For GaN (NiAs type), we look for the pressure at which the volume per atom comes to 9.65 Å³, allowing a deviation of 0.02 Å³. Each run uses PBEsol in the unnamed plane-wave code. Calculations are available only at the following settings: -2, -1, 0, 0.3, 1.5, 3, 5, 7.5 and 10 GPa.

Starting at 3 GPa, the calculation yields 9.49 Å³. Recall that pressure lowers the volume per atom. The value so far being too low, the next run takes 0.3 GPa, and the result is 9.61 Å³.

Drawing a straight line through the last two points gives an estimate of about -0.60 GPa. We run the nearest setting, -1 GPa, and get 9.66 Å³. That value lies close enough to the target of 9.65 Å³, and the search stops after three runs.

Each run described so far appears in the following table, in order of execution.

| pressure (GPa) | volume per atom (Å³) |
|---|---|
| 3 | 9.49 |
| 0.3 | 9.61 |
| -1 | 9.66 |